## Which of the crystals that contain calcium has the wanted mean nearest-neighbour distance

This section searches 16 crystals that contain calcium for one with a mean nearest-neighbour distance of 2.731 Å. A deviation of 0.050 Å is allowed. Each candidate is calculated separately with optB88-vdW in CP2K 2026.2. Each candidate has a known mean atomic mass. These values are given below.

<table>
<tr><th>candidate</th><th>structure</th><th>mean atomic mass (u)</th></tr>
<tr><td>Ca2ZnN2</td><td>I4/mmm</td><td>35</td></tr>
<tr><td>CaZrO3</td><td>cubic perovskite</td><td>36</td></tr>
<tr><td>SrCaSi</td><td>Pnma</td><td>52</td></tr>
<tr><td>CaSi</td><td>Cmcm</td><td>34</td></tr>
<tr><td>CaAsP2</td><td>C2/m</td><td>44</td></tr>
<tr><td>CaSn</td><td>Cmcm</td><td>79</td></tr>
<tr><td>CaCl2</td><td>Pnnm</td><td>37</td></tr>
<tr><td>Ca3As4P2Cl4</td><td>P3m1</td><td>48</td></tr>
<tr><td>CaGe2</td><td>I4/mmm</td><td>62</td></tr>
<tr><td>CaTl</td><td>CsCl type</td><td>122</td></tr>
<tr><td>CaCd2As2</td><td>P-3m1</td><td>83</td></tr>
<tr><td>Ca2PI</td><td>R-3m</td><td>60</td></tr>
<tr><td>Ca2ZrHfO6</td><td>Fm-3m</td><td>45</td></tr>
<tr><td>Ca2PCl</td><td>R-3m</td><td>37</td></tr>
<tr><td>CaLa2Zr</td><td>P-3m1</td><td>102</td></tr>
<tr><td>CaP3</td><td>C2/m</td><td>33</td></tr>
</table>

Among crystals that contain calcium, a higher mean atomic mass mostly goes with a larger mean nearest-neighbour distance. This is known from earlier results. It helps us choose the next candidate. The search begins with Ca2PCl. Its mean nearest-neighbour distance is 2.879 Å. Since the value is too high, the search moves to a lower mean atomic mass. The next candidate is CaSi, with 34 u. It gives 2.766 Å. The result lies within the tolerance. This crystal is the answer, found after two runs.